I search for the biaxial strain in the (001) plane that gives AlGa2Sb3 (Imm2) a volume per atom of 29.787 Å³, within 0.050 Å³. The runs use PET-MAD-S 1.6 in UPET. I can run the calculations at 0, +1.2, +2.4 and +3.6 % and at no other settings.

The first run, at +3.6 %, gives 30.188 Å³.

So far the value comes out too high. I choose +2.4 % next because stretching a crystal usually gives it more volume, and it gives 29.810 Å³.

That is within the tolerance, and the search stops here.